For 10 crystals that contain cadmium, the maximum zone-centre phonon frequency without LO shift is calculated with PBEsol in VASP, candidate by candidate, until one reaches 113 cm⁻¹ within 20 cm⁻¹. The following table lists the mean nearest-neighbour distance for each candidate, taken from earlier calculations.

```
candidate      structure  mean nearest-neighbour distance (Å)
CdPtSi      half-Heusler                                2.624
Cd2BrCl3           P-6m2                                2.552
MgCd2O3             P3m1                                2.089
Cd4Ni              Im-3m                                2.588
CdPtF6               R-3                                1.984
CdGeN2              P3m1                                1.924
Na2CdPb            F-43m                                3.183
Al2CdS4           spinel                                2.433
AlCd2AgSe4         I-42m                                2.490
CdPbTe2             R-3m                                3.067
```

In crystals that contain cadmium, the maximum zone-centre phonon frequency without LO shift is mostly lower when the mean nearest-neighbour distance is larger, as earlier results show. The search uses this trend to pick candidates.

The search starts with AlCd2AgSe4, which gives 342 cm⁻¹. Too high. The next candidate, CdPbTe2, has a larger mean nearest-neighbour distance of 3.067 Å and gives 112 cm⁻¹. The value meets the target 113 cm⁻¹ within the tolerance, so this crystal is the result of the search.